Calculations with PBEsol in GPAW are used to find the share of V replaced by Sb at which VRh3 (Cu3Au type) attains a volume per atom of 13.54 Å³, to within 0.08 Å³. Runs can be carried out at 0, 25, 50, 75 and 100 %, and at no other setting.

Starting at 50 %, the calculation returns 14.18 Å³.

This value is too high, and a single run does not show which direction to take, so a second run is made at 25 %. It gives 13.76 Å³.

Continuing in the same direction, the next run at 0 % gives 13.36 Å³.

Between the neighbouring settings 0 % and 25 % the result passes the target of 13.54 Å³, yet neither value is within the tolerance. The best available approximation is 0 %, which gives 13.36 Å³. Linear interpolation places the target at roughly 11 %.